One at a time, 11 crystals that contain zinc are examined with PBEsol in VASP 6.6.1 to find a crystal whose longitudinal speed of sound comes to 3.7 km/s, within 0.1 km/s.

For each candidate, the volume per atom is already known from previous calculations:

```
candidate      structure  volume per atom (Å³)
ZnCd3Se4           P-43m                26.665
Zn3CdO4             Pmm2                12.810
ZnAlPd      half-Heusler                16.807
Y2ZnCu           Heusler                20.968
Y2ZnHg           Heusler                23.401
LuZnSn      half-Heusler                22.159
ZnSiO3               R3c                 8.439
Li4Zn4SbP3         P-43m                16.578
ZnCdSe2             P3m1                25.235
ZnCd2Te3            Imm2                31.987
Zn4SiGeO8            I-4                11.726
```

Earlier results for crystals that contain zinc show that those with a larger volume per atom mostly have a lower longitudinal speed of sound, and this guides the choice among the candidates.

The first calculation, for ZnSiO3, yields 8.9 km/s. With the value above the target, ZnCd2Te3 is chosen for its larger volume per atom of 31.987 Å³. Its result is 3.4 km/s. With the value below the target, ZnCd3Se4 is chosen for its smaller volume per atom of 26.665 Å³. Its result is 3.8 km/s. This is the crystal the search was meant to find, and it took three runs to reach it.